# Tuning the maximum zone-centre phonon frequency without LO shift of BaSrO4 (Cmmm) through the biaxial strain in the (100) plane

At which biaxial strain in the (100) plane does the maximum zone-centre phonon frequency without LO shift of BaSrO4 (Cmmm) come to 938.3 cm⁻¹, within 1.0 cm⁻¹? Calculations with r2SCAN in the unnamed plane-wave code answer this. At present, the runs are limited to -1, -0.5, 0, +0.5 and +1 %.

A first calculation at +0.5 % yields 923.1 cm⁻¹. This is too low, and one run does not show which way to go, so a second run follows at 0 %. It gives 927.8 cm⁻¹. The last two runs, joined by a straight line, point to about -1.12 %. The nearest setting available is -1 %, and it gives 938.6 cm⁻¹. This is within the tolerance, so the search ends here.

In the order in which they were made, the runs described above are as follows.

| strain (%) | max. phonon at Γ, no LO shift (cm⁻¹) |
|---|---|
| 0.5 | 923.1 |
| 0 | 927.8 |
| -1 | 938.6 |